Screening of crystals of space group P3m1 for a target bulk modulus

Calculations with SevenNet-l3i5 in SevenNet 0.13.0 are used to find, among 15 crystals of space group P3m1, one with a bulk modulus of 95.0 GPa within 8.0 GPa. Each calculation treats a single candidate.

The mean nearest-neighbour distance of each candidate is known from earlier calculations and is listed in the following table.

| candidate | mean nearest-neighbour distance (Å) |
|---|---|
| Hf3CrMo2N6 | 2.1864 |
| Mg4SiSnO8 | 1.8778 |
| MgZn2SeS2 | 2.3891 |
| NbCrC | 2.0546 |
| MgZnCd2S4 | 2.4562 |
| ZnCuS2 | 2.2971 |
| Si11C | 2.2428 |
| TiGeC2 | 2.0076 |
| Zn2CdHg3Se6 | 2.6020 |
| AlB2As3 | 2.1474 |
| NbMo3CN3 | 2.1929 |
| CoPt2W2Si4 | 2.4267 |
| AlGa4InP6 | 2.4034 |
| YAlO3 | 1.9717 |
| Cd5HgSe3S3 | 2.6061 |

The selection relies on a trend found earlier for crystals of space group P3m1: a larger mean nearest-neighbour distance mostly accompanies a lower bulk modulus. The search begins with Cd5HgSe3S3. Its bulk modulus is 49.1 GPa. Being below the target, the result points to a crystal with a smaller mean nearest-neighbour distance. For MgZnCd2S4, with 2.4562 Å, the calculation gives 55.9 GPa. This is too low, so a crystal with a smaller mean nearest-neighbour distance is taken next: AlGa4InP6, with a mean nearest-neighbour distance of 2.4034 Å. It gives 68.7 GPa. Joining the two most recent results by a straight line indicates a mean nearest-neighbour distance of about 2.2949 Å. Among those left, ZnCuS2 (2.2971 Å) lies nearest and gives 76.2 GPa. A straight line through the last two results places the target at a mean nearest-neighbour distance of about 2.0306 Å. Of the remaining candidates, TiGeC2 comes nearest (2.0076 Å), and it gives 174.2 GPa. A straight line through the two latest results reaches the target at a mean nearest-neighbour distance near 2.2416 Å. With 2.2428 Å, Si11C is the nearest remaining candidate and gives 93.9 GPa. The crystal sought has thereby been found, after six runs in total.